**A search of films that contain zinc for a specified ionisation energy**

Using HSE06@PBE in GPAW, we compute the ionisation energy of 9 films that contain zinc one by one until a candidate reaches 6.5 eV within 0.1 eV. All calculations use structures that we first relax with PBEsol.

We list the band gap of all candidates, taken from earlier calculations, in the table below.

| candidate | crystal structure | film | band gap (eV) |
|---|---|---|---|
| ZnSiS3(010) | Cc | 11.1 Å | 2.79 |
| MgZn2Te2Se(010) | Imm2 | 4.3 Å | 2.62 |
| Zn2HgTe2Se(100) | Imm2 | 6.4 Å | 2.03 |
| ZnS(10-10) | P6_3mc | 10.9 Å | 2.14 |
| ZnCd3HgTe5(010) | Cm | 6.8 Å | 2.09 |
| ZnSiN2(010) | Pna2_1 | 9.4 Å | 3.96 |
| ZnSe(110) | zinc blende | 4.0 Å | 3.41 |
| SrZnO2(001) | Pnma | 16.9 Å | 3.69 |
| LiZnP(110) | – | 8 Å, Li at the surface | 2.04 |

We select candidates using earlier results for films that contain zinc, in which a larger band gap mostly accompanies a higher ionisation energy. The search begins with ZnSiN2(010), which yields 7.1 eV. The value exceeds the target. We therefore choose SrZnO2(001), whose band gap is smaller at 3.69 eV, and obtain 6.7 eV. A straight line through the last two results puts the target at a band gap of about 3.55 eV. Of the remaining candidates, ZnSe(110) comes closest (3.41 eV) and gives 6.5 eV. This makes it the crystal sought, and the search stops here.